The task was to find, among 9 crystals that contain fluorine, one whose mean nearest-neighbour distance was 2.13 Å within 0.02 Å. Candidates were calculated one at a time with PBE+D3(BJ) in SIESTA 5.4.2. The mean atomic mass was already known for each candidate and is listed below.

| candidate | structure | mean atomic mass (u) |
|---|---|---|
| LiAlF4 | R-3m | 18.3 |
| KLaF4 | P-6m2 | 42.3 |
| LiGaF4 | R-3m | 25.4 |
| Li2CuF4 | P2_1/c | 21.9 |
| LiLaF4 | P-6m2 | 37.0 |
| BaIF | P4/nmm | 94.4 |
| Na2CuF4 | P2_1/c | 26.5 |
| SrCaF4 | R-3m | 33.9 |
| K2CuF4 | P2_1/c | 31.1 |

Earlier results for crystals that contain fluorine showed that those with a higher mean atomic mass mostly had a larger mean nearest-neighbour distance, and this guided the choice. The mean nearest-neighbour distance of Li2CuF4, the first candidate, was 1.94 Å. The result was below the target, so SrCaF4 came next, at a higher mean atomic mass of 33.9 u. It gave 2.40 Å. A linear estimate from the last two results gave a mean atomic mass of about 26.9 u. The closest remaining candidate was Na2CuF4 (26.5 u), which gave 2.05 Å. Since the result was too low, we chose K2CuF4, with a higher mean atomic mass of 31.1 u. It gave 2.13 Å. It met the target of 2.13 Å, so no further crystals were examined.